Density of ScTaO4 (Pc) as a function of biaxial strain in the (010) plane

Aim: find the biaxial strain in the (010) plane at which ScTaO4 (Pc) has a density of 7.158 g/cm³, within 0.020 g/cm³. Method: r2SCAN, run in VASP 6.6.1. No setting other than -2, -1, 0, +1 and +2 % can be run.

The first run, at 0 %, gives 7.351 g/cm³. So far the result is too high. It is known that stretching a crystal usually lowers its density. The search therefore moves to +2 %, which gives 7.172 g/cm³. This lies close enough to the target of 7.158 g/cm³, and the search stops after two runs.